Let's find, for Au2Pb (I4_1/amd), the share of Pb replaced by Ge at which the volume per atom is 21.224 Å³, allowing 0.100 Å³ either way. The calculations are done with r2SCAN in the unnamed code. The runs available to us cover 0, 25, 50, 75 and 100 %, and nothing in between.

Our first run is at 50 %, and it returns 20.634 Å³. Since the value is below the target and one run doesn't show the direction, we add a second run at 75 %, which gives 20.498 Å³. We stepped away from the target there. On the other side, at 25 %, the result is 21.159 Å³. Close enough to 21.224 Å³, and the search ends after three runs.

All the runs just described are collected below, in the order they were carried out.

```
share replaced (%)  volume per atom (Å³)
50                                20.634
75                                20.498
25                                21.159
```